**Adjusting the pressure to reach a set lattice parameter c in La2Y2Si3 (P-6m2)**

At which pressure does the lattice parameter c of La2Y2Si3 (P-6m2) come to 10.97 Å, within 0.02 Å? This was determined from PET-OMAD-S calculations performed in UPET. Runs are available at 0, 1.5, 3 and 4.5 GPa and at no other settings.

The first calculation, at 0 GPa, gave 11.03 Å.

The next setting, 1.5 GPa, was selected on physical grounds: the value so far was too high, and pressure usually shortens the lattice parameters. This run gave 10.93 Å.

No setting met the tolerance. The target of 10.97 Å lies between the results for 0 GPa and 1.5 GPa, which are neighbouring settings, but neither result is close enough. The nearer of the two is 1.5 GPa, with 10.93 Å, and linear interpolation between them places the target at about 0.9 GPa.